Which of 11 crystals that contain indium reaches an elastic constant C44 of 53.1 GPa? A deviation of up to 2.0 GPa is accepted. The candidates are calculated one after the other, using PBEsol in the unnamed plane-wave code. The following table gives the volume per atom of the candidates. These values come from earlier calculations.

```
candidate,structure,volume per atom (Å³)
In2Ag2SnSb,P-4m2,24.450
Nb8In,I4/mmm,17.942
Ga2InBi2P,P3m1,29.470
Ga3InAs2N2,P3m1,17.594
Al2InN3,P-3m1,9.701
ThIn4C4,I4/m,15.994
InAu2Pd,P4/mmm,17.032
Ga2In3As3P2,R3m,24.863
AlIn4As2P3,R3m,25.392
ScInO3,R-3,12.124
InNiAu2,I-4m2,16.082
```

The choice of candidates relies on earlier results for crystals that contain indium. There, the elastic constant C44 mostly falls as the volume per atom rises. Those with a larger volume per atom mostly have a lower elastic constant C44. Al2InN3 is calculated first. It gives 138.1 GPa. The value lies above the target. So the next candidate should have a larger volume per atom. In2Ag2SnSb is chosen, at 24.450 Å³. Its result is 2.3 GPa. Linear estimate: volume per atom of about 18.933 Å³. Nearest remaining candidate: Nb8In, at 17.942 Å³. Result: 54.1 GPa. This crystal is the one sought. The search ends after three runs.